The aim is to find the share of Ga replaced by B at which the shear modulus of AlGa3P4 (P-43m) reaches 49 GPa, to within 3 GPa. Calculations with PBEsol in VASP 6.6.1 are used for this. Calculations are restricted to 0, 33.3, 66.7 and 100 %, with no values in between.

First run: 102 GPa at 100 %. An extreme setting was tried first and gave too high a value. The remaining options all lie on one side, so 66.7 % comes next: 79 GPa. A straight line through the last two runs reaches the target at about 23 %. The nearest available setting is 33.3 %, which gives 62 GPa. A linear estimate from the last two runs puts the target near 8 %. The closest setting available, 0 %, gives 51 GPa. That is close enough to 49 GPa, and the search finishes here.